### Strain along [010] under uniaxial stress required for a given mean nearest-neighbour distance of IrWO5 (Amm2)

The strain along [010] under uniaxial stress is sought at which IrWO5 (Amm2) has a mean nearest-neighbour distance of 1.8879 Å, with a tolerance of 0.0009 Å. Calculations with PET-MAD-S 1.6 in UPET 0.3.1 decide the question. Runs can be performed at -2, -1, 0, +1 and +2 %, and at no other setting.

Starting at 0 %, the result is 1.8811 Å. Present result: too low. Relevant relation: stretching a crystal usually moves its atoms apart. Next setting: +1 %. Result at +1 %: 1.8853 Å. A straight line through the last two runs reaches the target at about +1.6 %. The nearest available setting is +2 %, which gives 1.8896 Å. Between the neighbouring settings +1 % and +2 % the result passes 1.8879 Å, yet both results lie outside the tolerance. The best available setting is +2 %, giving 1.8896 Å. A linear estimate puts the target at roughly +1.6 %.

The following table lists each run described above, in the order performed.

| strain (%) | mean nearest-neighbour distance (Å) |
|---|---|
| 0 | 1.8811 |
| 1 | 1.8853 |
| 2 | 1.8896 |